Using CP2K with PBE, the surface energy is calculated for candidates from 13 films with (10-10) faces, one at a time, until one reaches 2.213 J/m² within 0.070 J/m². Earlier calculations give the following values of mean nearest-neighbour distance for the candidates.

| candidate | crystal structure | film | mean nearest-neighbour distance (Å) |
|---|---|---|---|
| NbN(10-10) | NiAs type | 7.7 Å | 2.159 |
| NiAuSn2(10-10) | P-3m1 | 10.9 Å | 2.643 |
| WN(10-10) | wurtzite | 10.0 Å | 1.989 |
| AlNi(10-10) | R-3m | 5.5 Å | 2.422 |
| NiSb(10-10) | NiAs type | 3.4 Å | 2.586 |
| CoAuAs2(10-10) | P-3m1 | 10.0 Å | 2.433 |
| NbCo3(10-10) | P6_3/mmc | 9.0 Å | 2.442 |
| ZrTi2(10-10) | P6/mmm | 12.1 Å | 2.763 |
| ZnO(10-10) | wurtzite | 14.2 Å | 1.960 |
| CdTe(10-10) | wurtzite | 12.1 Å | 2.820 |
| AlN(10-10) | wurtzite | 13.5 Å | 1.856 |
| HfN(10-10) | NiAs type | 10.9 Å | 2.221 |
| PdTe2(10-10) | CdI2 type | 14.1 Å | 2.715 |

For films with (10-10) faces, previous results indicate that the surface energy is mostly lower where the mean nearest-neighbour distance is larger, and the search makes use of this.

First to be calculated is ZrTi2(10-10), with a surface energy of 2.010 J/m². The value falls short of the target, so the next candidate should have a smaller mean nearest-neighbour distance. PdTe2(10-10), at 2.715 Å, gives 0.425 J/m². The rule of thumb fails for PdTe2(10-10), whose result lies further from the target, so the mean nearest-neighbour distance cannot be all that matters. The search continues from here. Since the result is below the target, WN(10-10) is chosen next for its smaller mean nearest-neighbour distance of 1.989 Å. Its result is 1.059 J/m². The result lies below the target. The next choice, AlN(10-10), has a smaller mean nearest-neighbour distance of 1.856 Å and gives 2.188 J/m². This crystal is therefore the one being looked for.